The aim was to find the biaxial strain in the (0001) plane at which the volume per atom of Ga2SeS (P-6m2) reached 22.638 Å³, within 0.020 Å³. Calculations with PBE+D3(BJ) in GPAW were used to answer this. Only the settings -1.5, -1, -0.5 and 0 % were available for the runs.

Starting at -1 %, the calculated value was 22.806 Å³. At this point the result was too high. It is known that stretching a crystal usually gives it more volume. The search therefore moved to -1.5 %, which gave 22.647 Å³. This value was accepted as within the tolerance, which ended the search.